The question is at which pressure the band gap of NaTaO3 (cubic perovskite) reaches 2.373 eV, within 0.008 eV, and PBE calculations in CP2K are used to find it. The geometries used here come from an earlier relaxation with LDA. Keep in mind that the available settings are limited to 0, 4, 8 and 16 GPa.

A first calculation at 16 GPa comes out at 2.526 eV.

The first run used the setting at the very end of the range, and its result was too high, so the search continued with the settings on the only side left, beginning with 4 GPa. It gave 2.415 eV.

Drawing a straight line through the two most recent points puts the target near -0.5 GPa, so the next run is at 0 GPa, the closest setting available, and it yields 2.372 eV.

That is within the tolerance of the target, so the search stops here.